The target for GaSb (zinc blende) is a maximum zone-centre phonon frequency without LO shift of 220.33 cm⁻¹, within 1.00 cm⁻¹. The setting to find is the biaxial strain in the (111) plane, and PBE calculations in GPAW are used for it. The choice is limited to -4.5, -3, -1.5 and 0 %. Settings in between can't be run.

The first run, at 0 %, gives 211.91 cm⁻¹. Too low on the first run, at the edge of the range. Only one direction is left to search. With -1.5 %, the result is 219.81 cm⁻¹. With 219.81 cm⁻¹ at -1.5 %, the target is met after two runs.